At which thickness of a film with (11-20) faces does the density of states near the Fermi level of HfTiN2 (P-6m2) come to 0.589 states/eV per atom, within 0.004 states/eV per atom? I tried to answer this with PBEsol calculations in VASP. The settings available to me were limited to 4.5, 6.1, 7.6 and 9.1 Å.

The first calculation, at 4.5 Å, comes out at 0.677 states/eV per atom. At the edge of the available range, the first setting gives a value above the target. The search is thus restricted to one side. Setting 6.1 Å is tried next and yields 0.662 states/eV per atom. I moved the right way but fell short, so next came 7.6 Å, which gives 0.616 states/eV per atom. The last step helped but was not enough. Going on to 9.1 Å, I obtained 0.590 states/eV per atom. That result lies within the tolerance, so four runs were all it took.